Task: find the pressure at which the volume per atom of GaInS2 (P-6m2) reaches 22.037 Å³, within 0.050 Å³. Calculations with PBEsol+D3 in GPAW answer this. Calculations can be set up at 0, 0.5, 1, 1.5 and 2 GPa and at no other settings.

The first run, at 0 GPa, gives 23.034 Å³. The value is too high. Since pressure lowers the volume per atom, the next run uses 1 GPa, which gives 22.479 Å³. A straight-line estimate gives about 1.80 GPa. The nearest setting, 2 GPa, yields 22.022 Å³. The target is met within the tolerance, which ends the search.